Among 12 crystals of space group Pmm2, I looked for one with a maximum zone-centre phonon frequency without LO shift of 560.78 cm⁻¹, within 30.00 cm⁻¹. I calculated the maximum zone-centre phonon frequency without LO shift with MACE-MPA-0+D3(BJ) in MACE, one candidate at a time.

I already had the mean atomic mass of each candidate. The list follows.

\begin{tabular}{lr}
\hline
candidate & mean atomic mass (u) \\
\hline
BaZr2PbO6 & 62.30 \\
GaB3P2N2 & 24.01 \\
SrHgPBr & 99.77 \\
SrZr2PbO6 & 57.33 \\
GaB3PN3 & 21.89 \\
AlInSbAs & 84.62 \\
ZrHfTi2O8 & 41.12 \\
BeCd2HgS4 & 70.33 \\
BeCd2HgTe4 & 118.10 \\
HfTiPb2O6 & 73.68 \\
Al2GaInSb4 & 90.69 \\
ZrHfSO3 & 58.30 \\
\hline
\end{tabular}

Among crystals of space group Pmm2, the earlier calculations mostly pair a higher mean atomic mass with a lower maximum zone-centre phonon frequency without LO shift. I applied this rule only to crystals of space group Pmm2 when choosing the next candidate.

1. I calculated GaB3PN3 first. The result was 1100.25 cm⁻¹.
2. The value lies above the target, so I went on to HfTiPb2O6, whose mean atomic mass is higher (73.68 u). It gave 703.21 cm⁻¹.
3. A straight line through the last two results puts the target at a mean atomic mass of about 92.26 u. Of the candidates left, Al2GaInSb4 comes nearest with 90.69 u, and it gave 296.65 cm⁻¹.
4. From a linear estimate through the last two results, the target lies near a mean atomic mass of 79.64 u. The closest remaining candidate is AlInSbAs, at 84.62 u. It gave 316.10 cm⁻¹.

After four runs, I stopped the search without a match. Judging from the results so far and the rule that guided the search, the wanted crystal should have a mean atomic mass between 73.68 u and 84.62 u, but none of the untried candidates lies in that range. The closest result was that of HfTiPb2O6, at 703.21 cm⁻¹.